# Determination of the pressure at which Ti3C2 (P6_3/mmc) attains a given lattice parameter c

The question to be answered is at which pressure the lattice parameter c of Ti3C2 (P6_3/mmc) reaches 15.0440 Å, within 0.0100 Å. It is answered by calculations with PET-OMat-S in UPET. It is assumed that runs are possible at 0, 2, 4, 6 and 8 GPa and at no other settings.

The search is begun at 0 GPa, where 15.1202 Å is found. It is known that pressure usually shortens the lattice parameters. With the current value too high, the setting is therefore moved to 2 GPa, and 15.0437 Å is obtained. The result agrees with the target within the tolerance, so the search is stopped after two runs. From interpolation between the runs, the setting for exactly 15.0440 Å is estimated to be about 1.99 GPa.